# Which of the crystals of space group P6_3/mmc has the wanted bulk modulus

Which of 14 crystals of space group P6_3/mmc has a bulk modulus of 222 GPa, within 10 GPa? The bulk modulus is calculated for one candidate at a time, with LDA in the unnamed code.

Each candidate has a known volume per atom. These values come from earlier calculations and are listed below.

```
candidate  volume per atom (Å³)
Si                        19.68
Ir                        13.88
AlN                        9.53
Fe                         9.60
Cu                        10.87
Co                         9.63
Ag                        16.03
SrO                       19.19
MgO                       10.67
Pt                        14.82
Ti3Al                     15.59
Ge                        22.16
Rh                        13.24
Ni                        10.04
```

A rule from earlier results applies to crystals of space group P6_3/mmc. Those with a larger volume per atom mostly have a lower bulk modulus. So the volume per atom guides the choice.

Candidate one is Ti3Al. Its calculated bulk modulus is 129 GPa.

Below target, so the search turns to a smaller volume per atom. Cu has 10.87 Å³ and gives 189 GPa.

The value is below the target. Next is AlN, with a smaller volume per atom of 9.53 Å³. It gives 223 GPa.

It meets the tolerance. This crystal is the answer, found after three runs.